At which share of Te replaced by S does the mean nearest-neighbour distance of Sc3BiTe4Se2 (single layer) reach 2.73 Å, within 0.01 Å? I answer this question with PBE calculations in GPAW. The settings at which I am able to carry out runs are 0, 25, 50, 75 and 100 %.

I start with a run at 50 % and obtain 2.67 Å.

The value so far is too low, but I do not yet know which way to go. A second run at 25 % gives 2.73 Å.

I have reached the target of 2.73 Å: 25 % gives 2.73 Å, and the search needed two runs.